The target is a density of states near the Fermi level of 0.899 states/eV per atom for TaWN2 (P-6m2), within 0.030 states/eV per atom. The setting to vary is the thickness of a film with (11-20) faces. Each run uses PBE in SIESTA. All structures had been relaxed with PBEsol before this step. The available settings are 4.3, 5.8, 7.2 and 8.7 Å. No others can be used.

At 7.2 Å, the first run yields 0.444 states/eV per atom.

This is too low. One run does not show which way to go. A second run at 4.3 Å gives 0.911 states/eV per atom.

The result is close enough to 0.899 states/eV per atom. No further run is needed.